The target here is a volume per atom of 34.77 Å³ for SrTe (rock salt), accepted within 0.07 Å³. Runs at different values of the biaxial strain in the (111) plane are calculated with PBEsol in VASP 6.6.1 until one meets it. Calculations are possible at -3.6, -2.4, -1.2 and 0 %. Settings in between these values are not covered.

The search starts at 0 %, where the result is 36.17 Å³. Because stretching a crystal usually gives it more volume, and the value so far is too high, the workflow moves to -2.4 %. This run gives 35.22 Å³.

A straight line through the last two runs reaches the target at about -3.5 %. The nearest available setting is -3.6 %, which gives 34.73 Å³. This result is within the tolerance, so the search ends here.